Biaxial strain in the (100) plane and the effective hole mass of Ba2YCu5S6 (C2/m)

The aim was to find the biaxial strain in the (100) plane at which the effective hole mass of Ba2YCu5S6 (C2/m) reached 0.760 mₑ, within 0.006 mₑ. Each run was a PBE calculation in VASP 6.6.1. The calculations could be set up only at the following settings: -1.5, -0.75, 0, +0.75 and +1.5 %.

A first run was made at 0 %, giving 0.746 mₑ. Since the result was too low and a single run did not show the direction, -1.5 % was tried next. The value there was 0.712 mₑ. From the last two runs, a linear estimate placed the target near +0.62 %. The closest setting that could be used was +0.75 %, where the value was 0.777 mₑ. The search closed with no setting inside the tolerance. The results for 0 % and +0.75 %, two neighbouring settings, lay on either side of 0.760 mₑ. Of these, 0 % was closer, giving 0.746 mₑ. A linear estimate put the target at roughly +0.34 %.

The runs described above are collected in the table below, in the order in which they were performed.

| strain (%) | hole mass (mₑ) |
|---|---|
| 0 | 0.746 |
| -1.5 | 0.712 |
| 0.75 | 0.777 |